Goal: a band gap of 3.92 eV (tolerance 0.01 eV) for GaInO3 (Cmc2_1), by adjusting the strain along [100] under uniaxial stress. Method: RS-DDH in the unnamed plane-wave code. All structures used here had first been relaxed with r2SCAN+D3(BJ). The available settings are limited to -1.5, -0.75, 0, +0.75 and +1.5 %, and I have no runs at any other value.

I started at 0 % and obtained 4.05 eV.

The value is above the target. To find the direction, I tried -0.75 %, which gave 4.12 eV.

The linear estimate from the two latest runs is +1.39 %. Taking the nearest setting, +1.5 %, I obtained 3.92 eV.

The result lies within the tolerance of the target, so no further runs are needed.